Which share of Sn replaced by Al brings the density of V3Sn (Pm-3n) to 6.8 g/cm³, within 0.1 g/cm³? The answer is sought with SevenNet-l3i5 in SevenNet. Calculations are available only at the following settings: 0, 25, 50, 75 and 100 %.

The search begins at 0 %, with a result of 7.4 g/cm³. Starting at an extreme setting gave a value above the target. The remaining candidates therefore all lie on one side, and 25 % is tried next. The result is 6.9 g/cm³. With this value inside the tolerance, no further runs are needed.